Target: Grüneisen parameter of LiF (rock salt) equal to 1.448 (tolerance 0.020). Varied: pressure. Method: PBEsol, VASP 6.6.1. The data set contains runs at 0, 5, 10, 15 and 20 GPa and at no other settings.

The search starts at 0 GPa, which gives 1.658. After the first run, at a boundary setting, the value exceeded the target. The search continues on the one remaining side with 5 GPa, which yields 1.524.

A linear estimate based on the last two runs gives 7.8 GPa. The closest available setting is 10 GPa. It yields 1.447. That lies within the tolerance, so no further runs are made.

The runs described above are listed below in the order in which they were made.

```
pressure (GPa)  Grüneisen parameter at 300 K
0                                      1.658
5                                      1.524
10                                     1.447
```